The aim is to locate the biaxial strain in the (001) plane for which the in-plane stress of SrLaCuO4 (I4mm) comes to 3.58 GPa within 0.70 GPa, using PBEsol in SIESTA 5.4.2. We can run the calculation at -3, -1.5, +1.5 and +3 % and at no other setting.

A first calculation at +3 % comes out at 6.35 GPa. Because more stretching needs more tensile stress, a result that is too high points toward -1.5 %. Running that setting gives -3.67 GPa. A linear estimate from the last two results points to roughly +1.8 %. Running at +1.5 %, the nearest setting to that, gives 3.34 GPa. The result is within the tolerance, which ends the search after three runs.